## Search over share of In replaced by Ga for a target band gap of InP (zinc blende)

Runs with LAK in VASP were carried out on InP (zinc blende) to find the share of In replaced by Ga that gives a band gap of 1.83 eV, within 0.05 eV. Prior to these calculations, all structures were relaxed with PBE. Calculations can be carried out only at the following settings: 0, 25, 50, 75 and 100 %.

A first run was made at 75 %, giving 1.92 eV. This value is too high, and from a single run the direction of the correction cannot be told, so a second run was made at 50 %. It gave 1.69 eV. The search is concluded without a suitable setting being found. The target, 1.83 eV, falls between the results for 50 % and 75 %, but both lie outside the tolerance. The best result is 1.92 eV, obtained with 75 %, and the target would be reached at about 65 % by linear interpolation.